Finding the pressure that gives Si5Sn2C (Cmm2) a chosen mean nearest-neighbour distance

We want the pressure at which Si5Sn2C (Cmm2) has a mean nearest-neighbour distance of 2.2060 Å, within 0.0020 Å. To find it, runs are made with PBE+D3 in CP2K. Calculations can be run only at the following settings: 0, 1, 2, 3 and 4 GPa.

The search starts at 0 GPa. The result there is 2.2231 Å. The current value is too high. It is known that pressure usually brings the atoms closer together, so the appropriate next step is 2 GPa, for which the value is 2.2047 Å. The value lies inside the tolerance, so the search finishes with two runs. An interpolation between the runs puts the point of exactly 2.2060 Å at roughly 1.86 GPa.